At which biaxial strain in the (0001) plane does the volume per atom of YHSe (P-6m2) reach 17.174 Å³, within 0.020 Å³? Calculations with PET-OMat-S in UPET 0.3.1 answer this question. Only the following settings are available for the runs: 0, +0.5, +1 and +1.5 %.

The first run, at 0 %, gives 16.762 Å³. So far the value is too low. Since stretching a crystal usually gives it more volume, the next setting lies on the side that corrects this, and +1 % gives 17.039 Å³.

From a linear estimate through the last two runs, the target lies at about +1.49 %. The closest setting, +1.5 %, gives 17.180 Å³. That is close enough to 17.174 Å³, so the search stops after three runs.